## Screening crystals that contain yttrium for a target volume per atom

This search looks for a crystal with a volume per atom of 23.167 Å³, within 0.500 Å³, among 13 crystals that contain yttrium. The volume per atom is calculated with PBEsol in VASP, one candidate at a time.

The following table lists the mean atomic mass of the candidates, which is already known.

```
candidate,structure,mean atomic mass (u)
YInB2N4,P2/m,35.2
YSc2AlN4,I-4m2,32.7
YZnFeO4,R3m,39.2
LaYMgO4,I4mm,45.2
LiYAuP2,Pmmm,71.0
Y3SiF5,P-62m,43.3
YTi2S4I,P4/mmm,55.0
YPd2Pb,Heusler,127.2
YSc2AlN4,R3m,32.7
YInFe2O6,R32,41.1
YRu3B2,P6/mmm,69.0
YHg2,P6/mmm,163.4
LaY2Cd3,P-3m1,109.0
```

For crystals that contain yttrium, earlier results show a trend. Where the mean atomic mass is higher, the volume per atom is mostly larger. The choice of candidates follows this trend.

The first calculation is for YZnFeO4. The volume per atom is 12.182 Å³. This result is too low. The next candidate therefore has a higher mean atomic mass. It is YPd2Pb, with a mean atomic mass of 127.2 u. Its result is 19.500 Å³. The target is higher than this result. The next choice is YHg2, whose mean atomic mass is higher, at 163.4 u. It gives 23.099 Å³. This crystal meets the tolerance. The search among candidates is complete.